# On the pressure required for a given volume per atom in ZrO2 (fluorite)

Using the unnamed code and r2SCAN, a series of runs was performed on ZrO2 (fluorite) to locate the pressure at which its volume per atom equals 10.60 Å³ within 0.20 Å³. The available settings are limited to -1, 0, 0.9 and 22.5 GPa.

Starting at 0.9 GPa, the calculation returns 10.95 Å³. The result up to this point is too high. Given that pressure lowers the volume per atom, the setting 22.5 GPa is taken next, and it gives 10.19 Å³. The target of 10.60 Å³ lies between the results for 0.9 GPa and 22.5 GPa, which are neighbouring settings, but neither result falls within the tolerance. The closer of the two is 0.9 GPa, with 10.95 Å³. Linear interpolation between the two results places the target at about 10.85 GPa.